Among 10 crystals of the CsCl type, which one has a density of 4.3 g/cm³, within 0.2 g/cm³? To answer this, we calculate the density with PBE+SOC in VASP, one candidate after another.

The table gives the mean atomic mass of each candidate. These values are known in advance.

```
candidate  mean atomic mass (u)
RbBr                         83
CsI                         130
ZnAu                        131
KZn                          52
ZnAs                         70
RbIr                        139
CsBr                        106
PbTe                        167
TlBr                        142
KBr                          60
```

We draw on earlier results for crystals of the CsCl type. In these, a higher mean atomic mass usually comes with a higher density. The search is guided accordingly.

A first calculation, for KZn, gives a density of 2.3 g/cm³. The value is too low. A higher mean atomic mass is called for, so RbBr comes next (83 u). The result is 3.7 g/cm³. Drawing a straight line through the last two points, we expect the target at a mean atomic mass of roughly 96 u. We take CsBr (106 u), the nearest remaining. The result is 4.2 g/cm³. The result matches the target of 4.3 g/cm³. This crystal is the one sought.